One at a time, 10 crystals of space group R32 are calculated with SevenNet-0 in SevenNet until one shows a formation energy of -1.912 eV/atom, within 0.050 eV/atom. The volume per atom of each candidate is known from earlier calculations and is listed below.

```
candidate,volume per atom (Å³)
RbLiNb2O6,12.95
CaZrAl2O6,10.11
Ba3Cu3SiGe2,26.59
SrTi2B2O7,16.17
SrNbAl2O6,10.50
NaLiNb2O6,11.83
KLiNb2O6,12.59
CsLiNb2O6,13.56
LaYSc2O6,13.22
RbZn2BCl2O3,22.52
```

Among crystals of space group R32, a larger volume per atom has mostly gone with a higher formation energy in earlier results, and this guides the search.

1. The first candidate is LaYSc2O6, and its formation energy comes out as -3.514 eV/atom.
2. With the result below the target, Ba3Cu3SiGe2 is chosen for its larger volume per atom of 26.59 Å³. It gives -0.367 eV/atom.
3. That is too high, so a crystal with a smaller volume per atom comes next: SrTi2B2O7, whose volume per atom is 16.17 Å³. It gives -2.693 eV/atom.
4. Since the result is too low, the next candidate has a larger volume per atom. This is RbZn2BCl2O3, at 22.52 Å³, and it gives -1.896 eV/atom.

The crystal thus meets the target within the tolerance, and the search ended.